Among 12 crystals of space group Pm that contain sulfur, one with a Debye temperature of 198.7 K within 4.0 K is sought. The calculations use PET-OMat-S+D3(BJ) in UPET, one candidate at a time. From earlier calculations, volume per atom is already known for each candidate:

| candidate | volume per atom (Å³) |
|---|---|
| Cd4TeSe2S | 29.2 |
| Sr2AlIn3S8 | 24.8 |
| Mn3HgSeS3 | 23.2 |
| Cd4Te2SeS | 30.7 |
| Mg3HgSeS3 | 23.9 |
| Mg3Cd3Te4S2 | 30.1 |
| Sr2Al3InS8 | 23.5 |
| Cd3Hg3Te4S2 | 31.7 |
| MgCdHg2SeS3 | 25.6 |
| Zn3HgSeS3 | 21.7 |
| Mg4Te2SeS | 28.2 |
| Zn4Te2SeS | 24.6 |

For crystals of space group Pm that contain sulfur, earlier results indicate that Debye temperature mostly falls where volume per atom is larger. The search uses this to pick candidates.

1. Starting with Cd4Te2SeS, the calculation gives 158.1 K.
2. Since the result is too low, Mg4Te2SeS is chosen next for its smaller volume per atom of 28.2 Å³, and it gives 208.0 K.
3. From the last two results, a straight line points to a volume per atom of about 28.7 Å³. Closest to that is Cd4TeSe2S, with 29.2 Å³, which gives 174.5 K.

With three runs completed, the search comes to an end without finding the wanted crystal. Both the results and the rule behind the search point to a volume per atom between 28.2 Å³ and 29.2 Å³. Among the candidates not yet computed, none has a value in that interval. The best result remains Mg4Te2SeS's, with 208.0 K.